**Determination of the pressure at which TaNbRu2 (P4mm) attains a target lattice parameter a**

For TaNbRu2 (P4mm), the pressure giving a lattice parameter a of 3.0208 Å, with a tolerance of 0.0020 Å, was searched for. The calculations were carried out at the r2SCAN level using the unnamed plane-wave code. Only the settings 0, 2, 4 and 8 GPa can be used for the runs.

The search was started at 0 GPa. The result was 3.0518 Å. A value that is too high has been obtained up to this point. Since pressure usually shortens the lattice parameters, the setting 2 GPa is selected next, and the result is 3.0434 Å. The last two results, joined by a straight line, place the target at about 7.4 GPa. At 8 GPa, the nearest setting available, 3.0208 Å was obtained. The target of 3.0208 Å is thus met within the tolerance, and the search is ended after three runs.